The question was at which strain along [110] under uniaxial stress the volume per atom of SrHfO3 (cubic perovskite) reached 14.254 Å³, within 0.010 Å³. I answered it with calculations using SevenNet-0 in SevenNet. Only the settings -1.6, -0.8, 0, +0.8 and +1.6 % were available for runs, so I could not check anything in between.

The first run, at 0 %, gave 14.204 Å³. The result so far was too low, and stretching a crystal usually gives it more volume. That pointed to +1.6 % as the next setting, which gave 14.306 Å³. The last two runs, joined by a straight line, pointed to about +0.78 %. The closest setting I could use was +0.8 %, and it gave 14.255 Å³. That matched the target of 14.254 Å³ within the tolerance, so I stopped.